This section determines the pressure at which the density of W3MoO12 (I4mm) reaches 6.480 g/cm³, within 0.020 g/cm³, using HSE06 calculations in VASP. Calculations are available only at the settings 0, 3, 6, 9 and 12 GPa.

A first calculation at 0 GPa yields 6.257 g/cm³. Physical reasoning fixes the next step. The present value is too low, and pressure raises the density, so the search continues with 3 GPa, giving 6.388 g/cm³. Following a straight line through the two latest results leads to about 5.1 GPa. The nearest setting, 6 GPa, produces 6.493 g/cm³. This is within the tolerance, and the search ends after three runs.